This search finds the share of Zr replaced by Hf that gives La4Zr3O12 (R-3) a lattice parameter a of 5.864 Å, within 0.002 Å. Each run is a MACE-MPA-0 calculation in MACE 0.3.16. Calculations are available only at 0, 33.3, 66.7 and 100 %.

At 0 %, the first run yields 5.881 Å. An extreme setting was tried first and returned a value above the target. The search continues on the one side left, with 66.7 %, which gives 5.847 Å. A straight line through the two latest results meets the target near 33 %, so the next run uses 33.3 % and gives 5.865 Å. That result meets the target of 5.864 Å within the tolerance. The search stops after three runs.